**A target minimum direct gap among crystals that contain germanium**

This section searches 12 crystals that contain germanium for one with a minimum direct gap of 3.6 eV, to within 0.2 eV. Candidates are calculated one at a time with PBE0 in VASP 6.6.1. The crystal structures used here had been relaxed beforehand with PBE. The known values of the mean atomic mass for the candidates are collected in the following table.

```
candidate,mean atomic mass (u)
Ge3N4 (I-43d),39.13
HfGeO3 (Amm2),59.82
SiGeN2O (Cc),28.95
Ti2GePbO6 (I4mm),47.16
ZnGeN2 (P2_1/c),41.51
Si7Ge (P-4m2),33.65
Si5Ge3 (C2/c),44.79
Si3Ge3N8 (P-6),29.59
Ba3Sr3Ge2S2 (P-4m2),88.42
Li2Al2SiGe3O12 (P1),25.29
Cu2GeO2 (C2/c),46.34
Si2Ge3Sn (I-4m2),65.46
```

The choice was guided by a trend seen in earlier results for crystals that contain germanium, namely that a higher mean atomic mass mostly comes with a smaller minimum direct gap.

For Si3Ge3N8, the first candidate, the minimum direct gap is 5.2 eV.

As this is above the target, the next candidate is Si5Ge3, whose mean atomic mass of 44.79 u is higher. Its calculation yields 1.9 eV.

The last two results define a straight line that reaches the target at a mean atomic mass of about 36.96 u. Of the candidates not yet calculated, Ge3N4 (39.13 u) is closest, and its result is 3.7 eV.

Since this lies within the tolerance, the crystal in question is the one sought, and the search stops after three runs.